The task is to find the share of I replaced by Cl at which Cs2TeI6 (Fm-3m) has a volume per atom of 42.978 Å³. A deviation of 0.700 Å³ is allowed. Each run is a calculation with r2SCAN, done in VASP. The allowed settings are 0, 33.3, 50, 83.3 and 100 %. We cannot run a calculation at any other setting.

First, a run at 50 %. This gives 40.667 Å³. The value is below the target. We do not yet know the direction. A second run at 0 % gives 46.766 Å³.

The last two runs define a straight line. On it, the target lies at roughly 31 %. The closest setting we can use is 33.3 %, which gives 42.751 Å³. That is within the tolerance, and no further run is needed.

The next table sums up every run described above. The order is the order of the runs.

| share replaced (%) | volume per atom (Å³) |
|---|---|
| 50 | 40.667 |
| 0 | 46.766 |
| 33.3 | 42.751 |